**Which share of Be replaced by Hf gives Be (hcp) the lattice parameter c I want**

At which share of Be replaced by Hf does the lattice parameter c of Be (hcp) reach 4.951 Å, within 0.070 Å? I answered this with PBEsol calculations in VASP 6.6.1. The only settings available for runs are 0, 12.5, 50, 75 and 100 %.

First run: 50 %, result 4.370 Å. Too low so far. With only one point the direction is unclear, so the second run is at 0 %, giving 3.550 Å. By a straight line through the two latest results the target lies at about 85 %. At 75 %, the closest available, I get 4.805 Å. Still short of the target in the same direction. At 100 % the result is 4.989 Å. This lies within the tolerance, which ends the search after four runs. If I interpolate between runs, the setting for exactly 4.951 Å is about 94.8 %.